The task was to identify, among 11 crystals of two elements, a crystal with a minimum direct gap of 4.03 eV ± 0.10 eV. I calculated candidates one by one using HSE03 in VASP. Before these calculations, I relaxed all structures with r2SCAN. Known mean atomic mass of the candidates:

| candidate | structure | mean atomic mass (u) |
|---|---|---|
| GeC | P3m1 | 42.3 |
| CO2 | rutile | 14.7 |
| Na2S | antifluorite | 26.0 |
| AlN | P4_2/mnm | 20.5 |
| AlP | zinc blende | 29.0 |
| Si13Ge | R3 | 31.3 |
| HgS | zinc blende | 116.3 |
| CO2 | P6_222 | 14.7 |
| CdTe | zinc blende | 120.0 |
| Bi2O3 | R-3c | 93.2 |
| SnO2 | Pbcn | 50.2 |

I guide the choice by a trend seen in earlier results for crystals of two elements: those with a higher mean atomic mass mostly have a smaller minimum direct gap.

I began with CdTe, whose minimum direct gap I calculated as 1.28 eV. The result is below the target. Next came Bi2O3, with a lower mean atomic mass of 93.2 u, which gave 3.49 eV. Since the value falls short of the target, I took SnO2, whose mean atomic mass is lower at 50.2 u. The result was 2.83 eV. For SnO2 the value moved the wrong way, so the mean atomic mass is only a rough guide. The search continued. To bring the value up, I picked AlP, with a lower mean atomic mass (29.0 u), and got 3.94 eV. That matches the target of 4.03 eV within the tolerance, so this is the crystal I was after.